This section looks for a crystal among 8 single layers that contain bromine whose in-plane Young's modulus is 36 N/m, give or take 1 N/m. Candidates are calculated one by one with MACE-MPA-0 in MACE 0.3.16.

The mean nearest-neighbour distance of every candidate is already known from earlier calculations. The table below collects these values.

<table>
<tr><th>candidate</th><th>mean nearest-neighbour distance (Å)</th></tr>
<tr><td>MnBr2</td><td>2.719</td></tr>
<tr><td>InBiPBr</td><td>2.864</td></tr>
<tr><td>FeBr2</td><td>2.644</td></tr>
<tr><td>ZnBr2</td><td>2.658</td></tr>
<tr><td>CoBr2</td><td>2.608</td></tr>
<tr><td>PdBr2</td><td>2.668</td></tr>
<tr><td>NiBr2</td><td>2.561</td></tr>
<tr><td>CrGaS2Br2</td><td>2.462</td></tr>
</table>

Earlier results for single layers that contain bromine show that those with a larger mean nearest-neighbour distance mostly have a lower in-plane Young's modulus, which helps guide the choice here.

Starting with ZnBr2, the calculation gives 18 N/m. That is too low, so we turn to a crystal with a smaller mean nearest-neighbour distance: CrGaS2Br2, whose mean nearest-neighbour distance is 2.462 Å. It gives 57 N/m. From a linear estimate based on the last two results, the target lies at a mean nearest-neighbour distance of about 2.568 Å. Among those left, NiBr2 is nearest (2.561 Å) and gives 41 N/m. A straight line through the last two results puts the target at a mean nearest-neighbour distance of about 2.592 Å. Of the remaining candidates, CoBr2 (2.608 Å) comes closest, and it gives 37 N/m. That makes it the crystal the search was after, and it ends after four runs.